On the pressure required for a given effective electron mass in B6AsN5 (R32)

At which pressure does the effective electron mass of B6AsN5 (R32) reach 0.66 mₑ, within 0.01 mₑ? This was determined by rev-vdW-DF2 calculations in VASP 6.6.1. The setting may take the values 0, 1.5, 3 and 4.5 GPa and no others.

The first run, at 0 GPa, gives 0.74 mₑ.

With the first run at the outermost setting and its value too high, only settings on the opposite side are left to consider. The next run, at 3 GPa, gives 0.66 mₑ.

This result is close enough to the target, within the stated tolerance, and the search ends at this point.